Which of 12 crystals of the NiAs type has an elastic constant C13 of 25.33 GPa, within 4.00 GPa? The elastic constant C13 is calculated for one candidate at a time, with r2SCAN in the unnamed plane-wave code. The mean nearest-neighbour distance of every candidate is known from earlier calculations. It is listed in the following table.

| candidate | mean nearest-neighbour distance (Å) |
|---|---|
| ScTe | 2.950 |
| IrPb | 2.778 |
| NbAs | 2.640 |
| PtSb | 2.771 |
| NbC | 2.240 |
| TaN | 2.209 |
| NbN | 2.210 |
| ScS | 2.625 |
| NiTe | 2.651 |
| NiS | 2.364 |
| MgTe | 2.975 |
| ScSe | 2.745 |

For crystals of the NiAs type, earlier results link a larger mean nearest-neighbour distance with a lower elastic constant C13 in most cases. The choice of the next candidate followed this rule.

The first candidate is NiTe. Its elastic constant C13 is 71.93 GPa.

The result is above the target. So the next candidate has a larger mean nearest-neighbour distance: MgTe, at 2.975 Å. It gives 26.24 GPa.

This crystal is therefore the one sought.